Goal: find, among 13 crystals of space group I4/mmm, one with a bulk modulus of 425 GPa (±5 GPa). Each candidate is calculated in turn with MACE-MPA-0+D3(BJ) in MACE. Each candidate's mean nearest-neighbour distance, from earlier calculations:

| candidate | mean nearest-neighbour distance (Å) |
|---|---|
| La2ZnO4 | 2.138 |
| Cs2Pb2Br5Cl | 3.167 |
| Ba4HfSnPb2O12 | 2.269 |
| Ba5CaSb2N2 | 2.845 |
| BaLi2Ta2O7 | 2.060 |
| Ge | 2.456 |
| Mg3Zn2Se5 | 2.677 |
| C | 1.521 |
| Na4BrCl3 | 2.800 |
| Li2PtH4 | 1.811 |
| LiAuO | 1.995 |
| Sr2SiO4 | 2.040 |
| Ba3Pb2O7 | 2.309 |

The choice uses a trend from earlier results for crystals of space group I4/mmm: where the mean nearest-neighbour distance is larger, the bulk modulus is mostly lower. First candidate Ba4HfSnPb2O12, result 127 GPa. As the value fell short of the target, C, whose mean nearest-neighbour distance is smaller at 1.521 Å, was calculated next and gave 425 GPa. So this one matches 425 GPa, and the search ends here.